The aim is a lattice parameter c of 5.37 Å (tolerance 0.01 Å) for BP (wurtzite), to be reached by adjusting the share of B replaced by Sn. All runs are carried out with SevenNet at the SevenNet-l3i5 level. Runs are limited to the following settings: 0, 2.78, 4.17 and 6.25 %.

The search is begun at 6.25 %, where 5.40 Å is found.
At the outermost setting used in the first run, the value came out too high, which leaves only the settings on one side. Of these, 2.78 % is taken next and gives 5.35 Å.
The last two runs, joined by a straight line, put the target at roughly 4.2 %. The run is made at 4.17 %, the nearest available setting, and gives 5.37 Å.
The result agrees with the target, 5.37 Å, to within the tolerance. The search is therefore stopped.